**Crystals that contain aluminium: search by minimum direct gap**

We search 12 crystals that contain aluminium for one with a minimum direct gap of 1.9 eV, within 0.1 eV, and calculate each candidate in turn with PBE in VASP.

The following table gives the mean nearest-neighbour distance of the candidates, taken from earlier calculations.

| candidate | structure | mean nearest-neighbour distance (Å) |
|---|---|---|
| KAlO2 | Fd-3m | 2.1462 |
| ScAlB2N4 | Pm | 1.6060 |
| Al4SbAs3 | Pmm2 | 2.5100 |
| LuAlGa2Se6 | R3 | 2.5666 |
| ScAlN2 | P4/mmm | 2.1656 |
| Al2GaSbAs2 | Cm | 2.5168 |
| AlIn4P5 | R3m | 2.5134 |
| Al2TeO6 | P4_2/mnm | 1.9174 |
| AlIn4P5 | Imm2 | 2.4980 |
| Sc2AlGaN4 | P4/mmm | 2.1509 |
| Al5BN6 | P3m1 | 1.8129 |
| YAl3O6 | R3 | 1.9199 |

Earlier results for crystals that contain aluminium show that those with a larger mean nearest-neighbour distance mostly have a smaller minimum direct gap. We use this to guide the choice.

For Al2GaSbAs2, the first candidate, we get 0.7 eV. This is too low, so we move to a crystal with a smaller mean nearest-neighbour distance: ScAlN2, with 2.1656 Å. It gives 0.7 eV. The result is too low. Next comes Al2TeO6, whose mean nearest-neighbour distance is smaller at 1.9174 Å, and it yields 1.9 eV. That makes this crystal the one we want, and we stop here.